Goal: find the biaxial strain in the (001) plane at which the strain normal to the plane of W3MoTe4Se4 (Pm) equals 3.3 % to within 0.4 %. Method: rev-vdW-DF2 calculations in VASP. The available settings are -3, -1.5, +1.5 and +3 %. Values between them cannot be run.

The first setting tried is +3 %, which gives -4.0 %. The next run uses -1.5 % and gives 1.6 %. This choice follows from two facts: the value so far is too low, and a crystal that is stretched in a plane usually gets thinner across it. A linear estimate from the last two runs puts the target near -2.9 %. We use the closest available setting, -3 %. It gives 3.1 %. With 3.1 % at -3 %, the target of 3.3 % is met.